Finding the right strain along [100] under uniaxial stress for a chosen volume per atom in CdSbS2Br (C2/m)

The goal is a volume per atom of 24.020 Å³ for CdSbS2Br (C2/m), give or take 0.020 Å³. The question is what strain along [100] under uniaxial stress gets there. We use PBEsol calculations in the unnamed plane-wave code to find out. Runs were possible at a fixed set of settings only. These were -3, -1.5, 0 and +1.5 %.

A first calculation at 0 % gives 23.882 Å³.

The search tries +1.5 % next and gets 24.031 Å³. The reason for this choice is simple. The value was too low, and stretching a crystal usually gives it more volume.

The value is within the tolerance. No further runs are needed.